We have 11 crystals that contain oxygen and want the one with a Young's modulus of 86.95 GPa, allowing 5.00 GPa. The Young's modulus is calculated with MACE-MPA-0 in MACE 0.3.16 for one candidate at a time.

We start from the formation energy of each candidate, which earlier calculations provide. The values are collected below.

| candidate | formation energy (eV/atom) |
|---|---|
| BaBe3O4 (P-62c) | −2.828 |
| BaGeO3 (R-3m) | −2.313 |
| MgHfO3 (Cmce) | −3.286 |
| SnSbO4 (I-4m2) | −1.553 |
| BPSO3 (P1) | −1.825 |
| GaCuSO (P3m1) | −0.801 |
| MgZn3O4 (P4/mmm) | −1.784 |
| InSnBrO3 (Pmmm) | −1.172 |
| Ga2In2GeO8 (C2/m) | −1.848 |
| NaLaTi2O6 (Fm-3m) | −3.156 |
| NaLiNbO2 (P3m1) | −1.748 |

For crystals that contain oxygen, a higher formation energy mostly goes with a lower Young's modulus, according to earlier results. This helps us decide which candidate to try.

We start with BaGeO3. Its Young's modulus is 153.26 GPa. Too high. Next is SnSbO4, whose formation energy is higher, at −1.553 eV/atom. Its result is 81.84 GPa. The last two results, joined by a straight line, point to a formation energy of about −1.607 eV/atom. Among those left, NaLiNbO2 is closest at −1.748 eV/atom. It gives 84.35 GPa. That meets the target of 86.95 GPa within the tolerance, so this is the crystal we wanted.